Screening crystals that contain nickel by Debye temperature

The question was which of 15 crystals that contain nickel has a Debye temperature of 348.2 K, within 6.0 K. The Debye temperature had to be calculated with EAM in LAMMPS 22 Jul 2025 for one candidate at a time.

The following table gives the volume per atom of the candidates, taken from earlier calculations.

| candidate | structure | volume per atom (Å³) |
|---|---|---|
| Co3Ni3Pt | R3m | 11.5 |
| Ti4CoNiCu2 | P2_1/m | 14.5 |
| Fe2CoNi2Pt3 | Pmmm | 12.2 |
| Fe2CoNi5 | Pmmm | 11.1 |
| Co6NiPt | Pmm2 | 11.4 |
| Co2Ni2Cu | R-3m | 11.2 |
| Fe4CoNi3 | R3m | 11.3 |
| Co3NiPdPt | Pmm2 | 12.3 |
| Fe3Co3Ni3Pd2Pt | Pm | 12.1 |
| Co2Ni9Pt | P4/mmm | 11.1 |
| Co2Ni2CuPd3 | Pmm2 | 12.7 |
| FeNi4Pt3 | I4/mmm | 12.0 |
| Al2NiPt5 | I4/mmm | 14.5 |
| Fe2Ni2PdPt3 | Pmmm | 12.8 |
| Fe5Ni | Cmmm | 11.5 |

For crystals that contain nickel, earlier results indicate that the Debye temperature is mostly lower where the volume per atom is larger. The choice of candidates followed this.

The search began with Al2NiPt5, which gave 281.8 K. The result being too low, the next candidate was Fe2Ni2PdPt3, which has a smaller volume per atom (12.8 Å³). It gave 273.5 K. Against the rule of thumb, Fe2Ni2PdPt3 took the value away from the target, which shows that the volume per atom is not all that counts. The search continued from there. As the value was too low, I moved to Co6NiPt, whose volume per atom of 11.4 Å³ is smaller. It gave 355.2 K. This value is too high. A larger volume per atom was called for, so I chose Co3Ni3Pt, at 11.5 Å³, which gave 350.1 K. That result identifies the crystal I was looking for, and no further candidates were examined.